We search 12 crystals that contain germanium for a volume per atom of 15.35 Å³, within 0.40 Å³. Each candidate is calculated in turn with MACE-MPA-0 in MACE. The known mean atomic mass of the candidates is as follows.

```
candidate      structure  mean atomic mass (u)
LaNbSiGeO8         I-4m2                    38
TaRu2Ge           P4/mmm                   114
Ge3Sn              I-42d                    84
TaGe2BiO6           Amm2                    63
GeSn3Se4          P4/mmm                    93
Ni4SiGe3              R3                    60
Ti4Si3Ge              R3                    44
Si5GeN8               Pm                    23
SiGeSn6O16          Pmmm                    45
La2AlPt4Si2Ge     P2_1/m                   121
Pd6SiGe2              P3                    90
HfGeN2            P4/nmm                    70
```

The choice follows a trend seen in earlier results for crystals that contain germanium. Those with a higher mean atomic mass mostly have a larger volume per atom.

1. The first candidate is La2AlPt4Si2Ge. Its volume per atom comes out at 19.22 Å³.
2. This lies above the target. We therefore try GeSn3Se4, whose mean atomic mass is lower, at 93 u. Its result is 26.40 Å³.
3. The result for GeSn3Se4 moved away from the target. This goes against the rule of thumb. So the mean atomic mass is not all that counts. The search goes on. Since the result is too high, Si5GeN8 comes next. Its mean atomic mass of 23 u is lower. The calculation gives 10.90 Å³.
4. The last two results suggest, on a straight line, a mean atomic mass of about 43 u. So Ti4Si3Ge comes next, with 44 u. It gives 15.34 Å³.

This is the crystal that was looked for. The search took four runs.